At which share of Ge replaced by Sn does the Poisson's ratio of Si3Ge (R3m) reach 0.2253, within 0.0020? This section answers the question with PET-OMat-S calculations in UPET. Calculations are available at 0, 33.3, 66.7 and 100 % and at no other settings.

A first calculation at 0 % yields 0.2111.

The first run was made at an extreme setting, and the result was below the target. This leaves settings on one side only. We therefore try 33.3 % next and obtain 0.2242. This meets the tolerance, and the search finishes.